# Finding a crystal with a set minimum direct gap among crystals of two elements

Among 10 crystals of two elements, I am looking for one with a minimum direct gap of 2.40 eV, within 0.20 eV. I calculate the minimum direct gap one candidate at a time with r2SCAN in VASP. All structures were relaxed beforehand with PBE, and I kept them fixed for the calculations reported here. For every candidate I already have the mean atomic mass, given in this table.

```
candidate         mean atomic mass (u)
SiSn (wurtzite)                  73.40
WO3 (ReO3 type)                  57.96
ZrO2 (P4_2/mnm)                  41.07
Al2S3 (R-3c)                     30.03
Al2O3 (Ia-3)                     20.39
MgTe (P6_422)                    75.95
Ga2O3 (Ia-3)                     37.49
BaTe (rock salt)                132.47
Si3N4 (P6_3/m)                   20.04
Si2Sn (P3m1)                     58.29
```

Earlier results for crystals of two elements indicate that the minimum direct gap tends to be smaller when the mean atomic mass is higher, so I chose candidates with this in mind.

The first candidate is Si3N4, with a minimum direct gap of 5.11 eV. Above target, so the next candidate is MgTe, with a higher mean atomic mass of 75.95 u. It gives 2.35 eV. This crystal is the one that matches the target of 2.40 eV, so the search is complete.